## Crystals of space group P6_3/mcm screened by mean nearest-neighbour distance

Among 8 crystals of space group P6_3/mcm, one is sought whose mean nearest-neighbour distance lies within 0.0090 Å of 2.8223 Å. Each candidate is calculated in turn with MACE-MPA-0 in MACE 0.3.16.

The mean atomic mass of each candidate is already known and is listed below.

<table>
<tr><th>candidate</th><th>mean atomic mass (u)</th></tr>
<tr><td>Ti5Ge3</td><td>57</td></tr>
<tr><td>Hf3V2Al3</td><td>90</td></tr>
<tr><td>Hf3Nb2Al3</td><td>100</td></tr>
<tr><td>La5Sn3</td><td>131</td></tr>
<tr><td>Hf3Ta2Al3</td><td>122</td></tr>
<tr><td>Ba3C</td><td>106</td></tr>
<tr><td>Hf3Cr2Al3</td><td>90</td></tr>
<tr><td>Ti5Si3</td><td>40</td></tr>
</table>

Within crystals of space group P6_3/mcm, the mean atomic mass and the mean nearest-neighbour distance have so far tended to rise together, those with a higher mean atomic mass mostly having a larger mean nearest-neighbour distance. This informs the selection. Ti5Si3 is calculated first, giving a mean nearest-neighbour distance of 2.5661 Å. Below target. Next: Hf3Cr2Al3, higher mean atomic mass (90 u). Result: 2.6622 Å. Since the value lies below the target, Ba3C is chosen for its higher mean atomic mass of 106 u. Its result is 2.8277 Å. The crystal sought has thus been found, and the search is complete.